Calculations with HSE06+D3(BJ) in the unnamed plane-wave code are used to find the pressure at which C5F4 (P2_1/c) has a lattice parameter a of 9.12 Å, within 0.01 Å. Only the settings 0, 0.5, 1 and 1.5 GPa are supported for runs.

The search starts at 1.5 GPa, where the result is 8.87 Å.

The result is too low, and because pressure usually shortens the lattice parameters, the search moves to 0.5 GPa. This run gives 9.14 Å.

The target falls between the runs at 0.5 GPa and 1.5 GPa. The next run, at 1 GPa, yields 9.12 Å.

This is within the tolerance of the target, and the search ends after three runs.